### Strain along [100] under uniaxial stress required for a given volume per atom of WSO (Cmmm)

The aim is to find the strain along [100] under uniaxial stress at which the volume per atom of WSO (Cmmm) reaches 14.722 Å³, within 0.010 Å³. This is determined by calculations with PBE in SIESTA 5.4.2. Of all conceivable settings, runs are possible only at -1, 0, +1 and +2 %.

At 0 %, the first calculation yielded 14.568 Å³. As the result is too low and stretching a crystal usually gives it more volume, the search was moved accordingly. With +2 %, 14.721 Å³ was obtained. With this result inside the tolerance, the search was concluded after two runs.